We ask at which biaxial strain in the (010) plane the strain normal to the plane of Zn4Cd2SnPbTe8 (Pm) reaches 0.904 %, within 0.200 %, and answer with PET-MAD-S 1.6 calculations in UPET. We treat the settings as a discrete list: -2.4, -1.2, +1.2 and +2.4 %. A run at any value outside this list is not possible.

The first run, at +1.2 %, gives -0.816 %. So far the result is too low. We know that a crystal that is stretched in a plane usually gets thinner across it. This points us to -2.4 %, and the run there gives 1.996 %. We fit a straight line to the last two runs and read off about -1.0 %. The run at -1.2 %, nearest to that, gives 0.997 %. This is within the tolerance, so the search stops here.